The question is at which pressure the mean nearest-neighbour distance of TaPb2BiO6 (P4/mmm) reaches 2.210 Å, within 0.002 Å. Calculations with PBE in SIESTA 5.4.2 answer it. The permitted settings are 0, 3, 6 and 9 GPa. Runs at other settings are not possible.

The first run, at 3 GPa, gives 2.233 Å.

The value so far is too high. It is known that pressure usually brings the atoms closer together. The next setting is chosen on the side this points to. That setting is 6 GPa. It gives 2.221 Å.

A straight line through the two latest points reaches the target at roughly 8.8 GPa. The setting 9 GPa comes closest. The run there gives 2.211 Å.

The result matches the target of 2.210 Å within the tolerance. The search stops after three runs.